### Share of N replaced by P at which KNaPbN2 (P-4m2) attains the wanted lattice parameter c

The share of N replaced by P at which the lattice parameter c of KNaPbN2 (P-4m2) reaches 6.4378 Å within 0.0700 Å is sought. It is determined by PBE calculations with VASP 6.6.1. Calculations can be carried out only at 0, 25, 50, 75 and 100 %.

At 25 %, a value of 6.7753 Å is obtained. This is too high, and the direction is not yet known, so a second run is made at 50 %. It gives 7.4251 Å.

The last step went the wrong way, so 0 %, on the other side, is tried next. It gives 6.4572 Å. With this, 6.4378 Å is matched within the tolerance after three runs, and the search is closed.